Finding the biaxial strain in the (0001) plane that gives TiMnO3 (R3c) a desired maximum atomic spin moment

The question addressed here is at which biaxial strain in the (0001) plane the maximum atomic spin moment of TiMnO3 (R3c) reaches 4.034 μB, within 0.006 μB, and it is answered by PBEsol calculations in GPAW 26.7.0. Calculations are available only at -2.25, -1.5, -0.75 and 0 %, so the answer can be given only in terms of these settings.

The first run, at 0 %, gives 4.068 μB.

With the first run at one end of the range producing a value that was too high, only settings lying on one side were left to examine. Of these, -1.5 % came next, and the result was 3.988 μB.

The last two runs, joined by a straight line, suggest that the target lies at about -0.64 %. The next run therefore uses -0.75 %, the nearest setting available, and gives 4.031 μB.

This lies within the tolerance of the target, and the search therefore ends here.